Screening crystals that contain cobalt by density

Question: which of 14 crystals that contain cobalt has a density of 5.9 g/cm³, within 0.2 g/cm³? The density is calculated with PBE in GPAW, one candidate at a time.

Already known for every candidate is its mean atomic mass:

```
candidate           mean atomic mass (u)
TiCoNiSi6 (P3m1)                   37.11
CoBC (P-6m2)                       27.25
CoPt3Si4 (I4mm)                    94.56
CoNiPd2Si2Ge2 (Pm)                 66.49
TiAlCoAg (P4mm)                    60.41
CoCu2Ag (C2/m)                     73.47
LaCo2Ge2 (I4/mmm)                  80.41
Co2CS (Pmn2_1)                     40.48
TiAlCoMo (Pmmm)                    57.43
Co3Cu (C2/m)                       60.09
TaAlCoCu (P4mm)                    82.60
TaCo6W (P4/mmm)                    89.80
Al4CoPt (I422)                     60.32
Zr3CoPd2Ge3 (Amm2)                 84.81
```

For crystals that contain cobalt, a higher mean atomic mass has mostly gone with a higher density in earlier results, and the choice follows this. The search starts with TaCo6W, which gives 12.6 g/cm³. Since the value is too high, the next candidate has a lower mean atomic mass: TiCoNiSi6, with 37.11 u. Result: 4.3 g/cm³. Linear estimate from the last two results: mean atomic mass about 47.27 u. The nearest remaining candidate, Co2CS at 40.48 u, gives 6.0 g/cm³. With this result the target 5.9 g/cm³ is met, and this crystal is the answer.